For Li3ClO (Pm-3m), the biaxial strain in the (111) plane is varied until the volume per atom equals 11.968 Å³ within 0.020 Å³. Each run uses PBE in SIESTA. Only the settings 0, +0.75, +1.5 and +2.25 % are accessible to the calculations.

The search starts at +2.25 %, which gives 12.402 Å³.
With the result too high, the search turns to the side indicated by physics: stretching a crystal usually gives it more volume. Accordingly, +0.75 % is run next and returns 12.111 Å³.
A straight line through the two latest results gives about +0.01 %. The nearest setting that can be used is 0 %. It gives 11.965 Å³.
The value is within the tolerance. The search ends.

The table below lists all runs described above in the order in which they were carried out.

```json
[
  {"strain (%)": 2.25, "volume per atom (Å³)": 12.402},
  {"strain (%)": 0.75, "volume per atom (Å³)": 12.111},
  {"strain (%)": 0, "volume per atom (Å³)": 11.965}
]
```